For Rh (fcc) we search for the isotropic strain that gives a shortest interatomic distance of 2.670 Å within 0.007 Å. Each run is a PBE calculation in the unnamed code. Runs are possible only at -1.48, -0.79, 0, +1.13 and +4.03 %.

A first calculation at −0.79 % yields 2.688 Å. Our last value was too high, and since stretching the lattice lengthens the bonds, we know where to look next. The run at −1.48 % gives 2.670 Å. That is close enough to 2.670 Å to count, so the search ends after two runs.